Which of 12 single layers that contain tellurium has an effective hole mass of 0.151 mₑ, within 0.008 mₑ? The effective hole mass is calculated with LDA in VASP for one candidate at a time.

Values of the minimum direct gap for all candidates are available from earlier calculations and appear below.

| candidate | minimum direct gap (eV) |
|---|---|
| Ga2TeSe | 1.195 |
| SnBi2Te4 | 0.864 |
| ScSnSbTe4 | 0.532 |
| Hf3TeSeS4 | 1.171 |
| Sc2GeTe4 | 1.044 |
| Ga4TeSe2S | 1.506 |
| Zr3TeSeS4 | 1.026 |
| WTe2 | 1.241 |
| In2TeSe | 1.080 |
| Sc2SnTe4 | 0.806 |
| SnBiSbTe4 | 0.788 |
| In4TeSe2S | 1.417 |

Since earlier results for single layers that contain tellurium show a larger minimum direct gap mostly going with a larger effective hole mass, the candidates are chosen accordingly. To begin with, SnBi2Te4 is calculated and yields 0.183 mₑ. With the result above the target, SnBiSbTe4 is chosen for its smaller minimum direct gap of 0.788 eV. It gives 0.150 mₑ. The crystal thus meets the target within the tolerance, and the search ended.